Using AM05 in SIESTA 5.4.2, we calculate the density of states near the Fermi level of one candidate after another from 10 crystals of space group Pm until one comes within 0.01 states/eV per atom of 0.74 states/eV per atom. All structures had first been relaxed with r2SCAN, and the calculations were then done on them. As a guide, the table below shows the mean atomic mass of each candidate, known beforehand.

```
candidate,mean atomic mass (u)
NiPd3Pt2Ge3,109.6
Ti2V2PdSi3,48.5
TiPdPt2Si4,82.1
ZrTi2PdSi4,50.7
PdPtSiGe,100.6
Pd3PtSi4,78.3
ZrTi2PtSi4,61.8
Ni3PtSi4,60.4
Zr2TiPdSi4,56.1
CoPt3Si4,94.6
```

For crystals of space group Pm, previous results indicate that the density of states near the Fermi level is mostly lower where the mean atomic mass is higher. The search makes use of this when choosing the next crystal.

The first candidate is NiPd3Pt2Ge3, whose density of states near the Fermi level comes out as 0.25 states/eV per atom.

That is too low, so the next candidate is a crystal with a lower mean atomic mass: Ti2V2PdSi3, whose mean atomic mass is 48.5 u. It gives 0.74 states/eV per atom.

The result fits the target, so this is the crystal in question. In all, two runs were made.